At what pressure does W2Mo5 (C2/m) reach a density of 12.964 g/cm³, to within 0.020 g/cm³? Calculations with EAM in LAMMPS can settle this. Only the following settings are available for the runs: 0, 2.5, 5 and 7.5 GPa.

Starting at 0 GPa, the run gives 12.745 g/cm³. The value so far is too low. Since pressure raises the density, the next setting to try is 2.5 GPa, and that gives 12.851 g/cm³.

Fitting a straight line to the last two runs suggests 5.2 GPa. The closest setting on offer is 5 GPa, and the result is 12.955 g/cm³. The result is within the tolerance around the target, which ends the search after three runs.